### Finding a given volume per atom among crystals of space group I-42m

The aim is to identify, among 8 crystals of space group I-42m, a crystal with a volume per atom of 27.91 Å³ within 0.50 Å³, calculating the volume per atom of one candidate after another with PBE in the unnamed code. What is known beforehand is the mean atomic mass of each candidate, as given below.

```
candidate   mean atomic mass (u)
Ga3BiO4                    60.27
NaBI4                      90.23
Be3CdS4                    33.46
AlGa3Sb4                   90.40
ZnBe3Se4                   51.04
Be3CdSe4                   56.92
Cu2ZnSnSe4                 78.38
Be3CdTe4                   81.23
```

Within crystals of space group I-42m, previous results suggest that a higher mean atomic mass usually comes with a larger volume per atom, so the mean atomic mass serves as a guide.

The first candidate is Be3CdSe4, with a calculated volume per atom of 19.97 Å³. Since the result lies below the target, the next candidate should have a higher mean atomic mass. The crystal Cu2ZnSnSe4, with 78.38 u, gives 23.92 Å³. The value is too low, which points to a higher mean atomic mass. The next choice, NaBI4 at 90.23 u, yields 45.75 Å³. A straight line through the last two results puts the target at a mean atomic mass of about 80.55 u. Of the candidates left, Be3CdTe4 comes nearest, at 81.23 u, and gives 25.63 Å³. After four runs, the closest result remains that of Be3CdTe4, at 25.63 Å³. The search rule and the values obtained so far indicate that the wanted crystal has a mean atomic mass between 81.23 u and 90.23 u, and as no untried candidate lies in that range, the search ends without a match.